At which thickness of a film with (001) faces does the mean nearest-neighbour distance of CoSi (P2_13) come to 2.2975 Å, within 0.0010 Å? This is answered with PBEsol in GPAW. Runs are available only at 4.4, 6.6, 8.8 and 11 Å.

The first setting is 6.6 Å. It gives 2.2886 Å.

The result is too low, but one run cannot show which way to move. A second run at 4.4 Å gives 2.2716 Å.

Moving this way made the value worse. So 8.8 Å, on the other side, is tried next. It gives 2.2935 Å.

The target is not yet reached, though the step went the right way. The next run at 11 Å gives 2.2969 Å.

This is within the tolerance. The search ends here.